For TiSi2GeO8 (P-1), which pressure brings the lattice parameter a to 4.312 Å, within 0.004 Å? We calculate it with PET-OMAD-S, using UPET 0.3.1. Only 0, 4, 8, 12 and 16 GPa are possible settings for a run here.

At 0 GPa the result is 4.360 Å.

We are too high at the moment. We know that pressure usually shortens the lattice parameters. That points to 4 GPa, which gives 4.335 Å.

The linear estimate from the last two runs is about 7.7 GPa. The nearest setting we can use is 8 GPa: 4.314 Å.

That is inside the tolerance. No further runs are needed.